Problem: which of the 13 films with (0001) faces has a surface energy of 1.260 J/m², to within 0.070 J/m²? The surface energy is calculated with EAM in LAMMPS, one candidate at a time.

Earlier calculations give the mean nearest-neighbour distance of each candidate, listed below.

| candidate | crystal structure | film | mean nearest-neighbour distance (Å) |
|---|---|---|---|
| Ni(0001) | hcp | 16.1 Å | 2.48 |
| MgAl2(0001) | CdI2 type | 21.5 Å | 2.92 |
| Zr2Ta3(0001) | R-3m | 14.6 Å | 2.85 |
| Pd2Pt(0001) | P-3m1 | 13.5 Å | 2.74 |
| NiPt2(0001) | CdI2 type | 12.9 Å | 2.55 |
| Ti(0001) | hcp | 4.6 Å | 2.90 |
| Ag2Au(0001) | CdI2 type | 21.7 Å | 2.86 |
| Mg(0001) | R-3m | 13.0 Å | 3.15 |
| CoNi2(0001) | P-3m1 | 6.0 Å | 2.50 |
| Al(0001) | P6_3/mmc | 7.0 Å | 2.85 |
| Co(0001) | P6_3/mmc | 6.1 Å | 2.46 |
| Al3Pt2(0001) | P-3m1 | 5.2 Å | 2.60 |
| Ag(0001) | R-3m | 4.9 Å | 2.83 |

Among films with (0001) faces, a larger mean nearest-neighbour distance has mostly gone with a lower surface energy in earlier results, and we use this to choose. We begin with MgAl2(0001), which gives 0.622 J/m². Too low, so Ag(0001) is tried next, with its smaller mean nearest-neighbour distance of 2.83 Å. Result: 0.904 J/m². Linearly, the target corresponds to a mean nearest-neighbour distance of about 2.72 Å. Among the remaining crystals, Pd2Pt(0001), with 2.74 Å, is nearest. It gives 1.230 J/m². This crystal therefore meets the requirement, which ends the search.